Which of these 13 crystals of space group Cm has a minimum direct gap of 3.9 eV, within 0.1 eV? We'll check them one by one, using PBEsol in VASP 6.6.1.

First, the mean atomic mass. We already have it for all of them:

| candidate | mean atomic mass (u) |
|---|---|
| MgZnSn2O6 | 42.3 |
| Zn6Al3GaO12 | 33.4 |
| Zn5CdSe3S3 | 64.4 |
| Sc2AlGaS6 | 37.9 |
| Hg3PbTe2Se2 | 152.8 |
| ZnCd3Se3S | 83.9 |
| Cd5PbSe3S3 | 91.9 |
| ScGaInN3 | 45.3 |
| MgCd5SeS5 | 68.8 |
| Al4InSb5 | 83.2 |
| Cd2TeS | 96.1 |
| AlGaB2N4 | 21.8 |
| Ga4InSb2P3 | 73.0 |

Earlier results for crystals of space group Cm show a pattern. Those with a higher mean atomic mass mostly have a smaller minimum direct gap. We use that to pick the next candidate.

First candidate: Ga4InSb2P3. Result: 0.3 eV.

Below target. Next is AlGaB2N4, whose mean atomic mass is lower, at 21.8 u. We get 3.9 eV.

Good. This is the crystal we wanted.